This section searches 12 crystals that contain germanium for a band gap of 4.155 eV ± 0.100 eV. Calculations use vdW-DF-cx in VASP 6.6.1, one candidate at a time. Structure relaxation was carried out with r2SCAN prior to the calculations reported here. The candidates and their known mean atomic mass:

| candidate | structure | mean atomic mass (u) |
|---|---|---|
| Ge2Bi2S5 | Cm | 80 |
| Si5GeN8 | Pm | 23 |
| Be2SiGeAs2P2 | P1 | 41 |
| SrPtGe3 | I4mm | 100 |
| Ge12SnC3 | Pm | 64 |
| Si3Ge12Sn | Pm | 67 |
| GeSn3C2 | Cm | 75 |
| Si3Ge5 | Pmm2 | 56 |
| W4Si7Ge | Amm2 | 84 |
| Ba3HfGeO7 | I4mm | 65 |
| Be2SiGeAs3P | P1 | 47 |
| Be2SiGeP4 | I-4 | 30 |

Earlier results for crystals that contain germanium show that those with a higher mean atomic mass mostly have a smaller band gap. This guides the choice of candidates.

SrPtGe3 is calculated first. Result: 0.000 eV. The value is too low. Si5GeN8, whose mean atomic mass is lower at 23 u, is calculated next and gives 4.103 eV. The result matches 4.155 eV, so this crystal is the one sought. The search ends after two runs.